This section searches 8 crystals of three elements for a net spin moment per atom of 0.25 μB, with a tolerance of 0.03 μB. Each candidate is calculated in turn with LDA using VASP. All calculations start from structures relaxed beforehand with PBEsol. The following table reports the density of states at the Fermi level of each candidate from earlier calculations.

| candidate | structure | DOS at the Fermi level (states/eV per atom) |
|---|---|---|
| MgCuO2 | R-3m | 0.91 |
| TiCrSe2 | P-3m1 | 0.91 |
| InFe3Rh4 | Pmmm | 1.09 |
| MgCrO2 | R-3m | 0.39 |
| InFe3Cu4 | Pmmm | 0.91 |
| MgCoO2 | R-3m | 0.72 |
| FeCo2Ni3 | C2/m | 1.19 |
| Fe3NiN | Pm-3m | 1.38 |

Among crystals of three elements, a higher density of states at the Fermi level mostly goes with a larger net spin moment per atom, according to earlier results. The search makes use of this. The calculation for Fe3NiN, taken first, yields 1.22 μB. Too high a value calls for a lower density of states at the Fermi level, so MgCuO2 (0.91 states/eV per atom) follows. It gives 0.25 μB. This crystal fulfils the condition, which concludes the search.